The task is to find, among 9 crystals of three elements, one whose shear modulus is 91 GPa within 3 GPa. Calculations use PET-OMat-S in UPET, one crystal at a time. The mean nearest-neighbour distance of each candidate, known from earlier calculations:

<table>
<tr><th>candidate</th><th>mean nearest-neighbour distance (Å)</th></tr>
<tr><td>CaMg4Sc (P-6m2)</td><td>3.117</td></tr>
<tr><td>NbMoO4 (P2_1/c)</td><td>2.033</td></tr>
<tr><td>NiPt3Si4 (Pm)</td><td>2.387</td></tr>
<tr><td>NdAlO3 (R-3c)</td><td>2.012</td></tr>
<tr><td>GePb4Te5 (R-3m)</td><td>3.209</td></tr>
<tr><td>In5As4N (I-4m2)</td><td>2.551</td></tr>
<tr><td>MnHgTe2 (R3m)</td><td>2.770</td></tr>
<tr><td>InBP2 (P3m1)</td><td>2.132</td></tr>
<tr><td>TiMoSe2 (P-3m1)</td><td>2.585</td></tr>
</table>

Earlier results for crystals of three elements show that those with a larger mean nearest-neighbour distance mostly have a lower shear modulus. This guides the choice here. In5As4N is run first and yields 27 GPa. Below the target. A smaller mean nearest-neighbour distance is tried with NdAlO3 (2.012 Å), which gives 119 GPa. On a straight line through the last two points, the target lies near a mean nearest-neighbour distance of 2.176 Å. InBP2 (2.132 Å) is nearest and yields 44 GPa. A straight line through the last two results puts the target at a mean nearest-neighbour distance of about 2.057 Å. Of those left, NbMoO4 comes nearest (2.033 Å) and gives 97 GPa. Outcome: no match. The results and the search rule set a window for mean nearest-neighbour distance from 2.033 Å to 2.132 Å. No untried candidate lies in the window. The closest result was 97 GPa, for NbMoO4.